The task is to find, among 13 crystals that contain niobium, a crystal whose minimum direct gap is 1.91 eV to within 0.07 eV. Each candidate is calculated in turn with PW91, using SIESTA 5.4.2.

The table below lists the formation energy of every candidate, taken from earlier calculations.

```
candidate  structure  formation energy (eV/atom)
LiNbO3           R3c                     -2.6801
TaNbAg2O6         R3                     -2.0290
NaNbO2      P6_3/mmc                     -2.3574
Li2TaNbO6        R-3                     -2.7385
LiNbO3          C2/m                     -2.6340
TaNbO5        Pmc2_1                     -2.7807
TaNbN2          Imm2                     -1.3772
TaNbV2O10       Amm2                     -2.5308
LiNbO3          R-3c                     -2.6542
LuNbO4          P2_1                     -3.2487
Sr3LiNbO6       R-3c                     -3.0269
Na2TaNbO6         R3                     -2.6980
Li2TaNbO6         R3                     -2.7550
```

The choice of candidates is guided by earlier results for crystals that contain niobium, in which a higher formation energy mostly comes with a smaller minimum direct gap. Our first choice is TaNbN2. Its minimum direct gap is 0.63 eV. Since we are below the target, the next candidate should have a lower formation energy. We choose TaNbAg2O6, whose formation energy is -2.0290 eV/atom, and get 1.94 eV. The search among the crystals is complete, since this one meets the target of 1.91 eV.